## Dependence of the density of Ni2AsBr (P-4m2) on the strain along [100] under uniaxial stress and search for a target value

The aim is to identify the strain along [100] under uniaxial stress for which the density of Ni2AsBr (P-4m2) equals 6.23 g/cm³ to within 0.01 g/cm³. This is addressed by calculations with SIESTA at the WC level. Only the settings 0, +1.2, +2.4 and +3.6 % could be sampled in the runs.

The initial run is performed at 0 % and gives 6.35 g/cm³. It is known that stretching a crystal usually lowers its density. With the value so far too high, +2.4 % was therefore calculated next, giving 6.27 g/cm³.

Assuming a linear dependence between the last two points, the target would be reached at about +3.6 %. At +3.6 %, the nearest setting available, 6.23 g/cm³ is obtained. This is within the tolerance of the target, 6.23 g/cm³, and the search was ended after three runs.